Selecting a crystal with a prescribed effective electron mass from crystals that contain tellurium

Among 12 crystals that contain tellurium, the aim is to find one whose effective electron mass equals 0.54 mₑ to within 0.02 mₑ. Candidates are calculated one after another with PBEsol in GPAW. The geometries had been optimized with r2SCAN prior to the calculations reported here. The following table reports the band gap of each candidate from earlier calculations.

| candidate | structure | band gap (eV) |
|---|---|---|
| TaAu3Te2S2 | Cmm2 | 0.633 |
| Mg3BeTe4 | P-43m | 2.232 |
| Zn4TeSeS2 | Pm | 0.635 |
| TeSO6 | R-3 | 1.348 |
| Zn3CdTeSeS2 | Cm | 0.387 |
| Mg5PbTeSe4S | Cm | 1.486 |
| Mg4TeSe3 | P-43m | 1.979 |
| Mg3Te2Se | C222 | 1.068 |
| MgZnHgTe3 | Cm | 0.701 |
| Zn3CdTeSe2S | Cm | 0.778 |
| Cd4TeSe2S | P-42m | 0.417 |
| Mg5PbTe2Se4 | Cm | 1.738 |

Earlier results for crystals that contain tellurium show that those with a larger band gap mostly have a larger effective electron mass. This guides the choice of candidates. The search starts with TaAu3Te2S2, whose effective electron mass comes out as 0.24 mₑ. To raise the value, the next candidate is Mg5PbTe2Se4, with a larger band gap of 1.738 eV. Its result is 0.53 mₑ. This is the crystal that was looked for, and the search ends.